We want the pressure at which the lattice parameter a of SiC (zinc blende) comes to 4.2969 Å, give or take 0.0020 Å, and we are finding it with PBEsol+D3(BJ) in Quantum ESPRESSO. The available settings are 0, 2, 4 and 6 GPa, and nothing in between can be run.

We started at 0 GPa and got 4.3315 Å.

So far the result is too high. Since pressure usually shortens the lattice parameters, we moved to 4 GPa next, and that gave 4.3072 Å.

Drawing a straight line through the last two results puts the target near 5.7 GPa. We ran the closest available setting, 6 GPa, and got 4.2956 Å.

We are now within the tolerance of the target, so no further runs are needed. In total the search took three runs.

The runs above are summed up in the table that follows, in the order we ran them.

```
pressure (GPa)   a (Å)
0               4.3315
4               4.3072
6               4.2956
```